At which biaxial strain in the (001) plane does the minimum direct gap of SrZrTiPbO6 (F-43m) reach 2.437 eV, within 0.020 eV? PBE calculations in Quantum ESPRESSO 7.5 answer this. Only 0, +1.2, +2.4 and +3.6 % are available as settings for the runs.

At 0 %, the first calculation yields 2.485 eV. The run at the extreme setting returns a value above the target. This leaves settings on one side only, and the next candidate there is +1.2 %. It yields 2.404 eV. No available setting meets the tolerance. The neighbours 0 % and +1.2 % bracket the target 2.437 eV, and +1.2 % comes closest with 2.404 eV. Linear interpolation between them puts the target at about +0.7 %.